## Locating the strain along [1-100] under uniaxial stress at which GaAlN2 (P3m1) reached the desired volume per atom

The search concerned GaAlN2 (P3m1): at which strain along [1-100] under uniaxial stress would its volume per atom be 10.836 Å³, within 0.004 Å³? It was carried out with PBEsol in VASP. No settings other than -1.5, -1, -0.5 and 0 % could be used for the runs.

A first run was made at 0 %. It gave 10.920 Å³. The current result was too high. As stretching a crystal usually gives it more volume, the setting was moved to -1 %, where the value came out at 10.864 Å³. A straight line through the two most recent runs met the target at roughly -1.50 %. Since -1.5 % was the nearest available setting, it was taken next. It gave 10.837 Å³. This result met the target of 10.836 Å³ within the tolerance, which ended the search after three runs.